### Si15Ge (Amm2): the biaxial strain in the (010) plane that gives a chosen volume per atom

This section asks which biaxial strain in the (010) plane gives Si15Ge (Amm2) a volume per atom of 19.98 Å³, within 0.03 Å³, and answers it with PET-OMAD-S calculations in UPET 0.3.1. Calculations can be done at -2.4, -1.6, -0.8 and 0 % and at no other setting.

A first calculation at -2.4 % yields 19.57 Å³.

It is known that stretching a crystal usually gives it more volume. With the current value too low, the search continues at -0.8 %, which yields 19.97 Å³.

The run at -0.8 % gives 19.97 Å³, which meets the target. The search took two runs.